Fermi velocity of ZnInNiSb (P3m1) as a function of biaxial strain in the (0001) plane

We determine, with PBEsol in CP2K 2026.2, the biaxial strain in the (0001) plane at which ZnInNiSb (P3m1) attains a Fermi velocity of 7.976 ×10⁵ m/s to within 0.006 ×10⁵ m/s. The accessible settings are restricted to 0, +0.5, +1 and +1.5 %.

A first calculation at 0 % yields 8.041 ×10⁵ m/s.
The first run, at an extreme setting, gave a value too high, so only settings on one side remain. +1 % is next and gives 7.976 ×10⁵ m/s.
With this result within tolerance, the search for 7.976 ×10⁵ m/s ends.